# Tuning the density of Hf3CN2 (P6_322) by biaxial strain in the (0001) plane

Target: a density of 13.661 g/cm³ for Hf3CN2 (P6_322), within 0.030 g/cm³. Setting: biaxial strain in the (0001) plane. Method: PBEsol in VASP 6.6.1. Calculations are available only at 0, +0.8, +1.6 and +2.4 %.

At +2.4 %, the result is 13.156 g/cm³. The value so far is too low. Since stretching a crystal usually lowers its density, the next run uses +1.6 %. It gives 13.327 g/cm³.

A linear estimate from the last two runs gives about +0.04 %. We run at 0 %, the closest setting, and obtain 13.678 g/cm³. This is within the tolerance of the target, so the search stops.